Question: at which strain along [100] under uniaxial stress does the transverse strain of Sr2TiNbO6 (I4/m) reach -0.26 %, within 0.05 %? We answer this with PBEsol calculations in VASP. Runs can be done at -2, -1, +1 and +2 % and nowhere else. Any answer has to come from one of these settings.

Run 1 is at -2 % and gives 0.54 %.

The search stands at a value that is too high. It is known that a crystal that is stretched in one direction usually shrinks across it. Following that, the next setting is +1 %. It gives -0.25 %. The result falls within the tolerance. The search is done, with two runs in total.